Here is the search for a band gap of 3.4 eV, within 0.1 eV, among 12 crystals that contain tin. The band gap was calculated for one candidate at a time, with PBEsol in GPAW 26.7.0. The structures had already been relaxed with LDA before any of these calculations. We already have the mean atomic mass for all of them, as listed here.

```
candidate  structure  mean atomic mass (u)
SnSiO4          Cmmm                    35
CoSn          P6/mmm                    89
Si3SnO8         C2/m                    28
MgSn2O4         C2/m                    47
SnPbO3          Amm2                    75
SnSiO3          Amm2                    39
Ba4HfSnO8       C2/m                    70
SiGe2Sn           P2                    73
Ru2SnPbO6         R3                    62
TiSnPb2O6     P4/mmm                    68
Ca2TiSnO6       I4/m                    34
Sr2HfSnO6       I4/m                    57
```

Among crystals that contain tin, a higher mean atomic mass usually goes with a smaller band gap, at least in earlier results. That steered which candidates I picked.

The search began with TiSnPb2O6, giving 1.8 eV.

The value falls short, which calls for a lower mean atomic mass. MgSn2O4, with 47 u, gave 0.6 eV.

The result for MgSn2O4 moved away from the target, against the rule of thumb, so the mean atomic mass is clearly not all that counts. Being below the target, this pointed towards a lower mean atomic mass, so I took Si3SnO8 next, with a mean atomic mass of 28 u, and got 3.6 eV.

A straight line through the last two results puts the target at a mean atomic mass of about 29 u. Of those left, Ca2TiSnO6 comes nearest with 34 u, and it gave 3.4 eV.

So this is the crystal in question, and the search ended after four runs.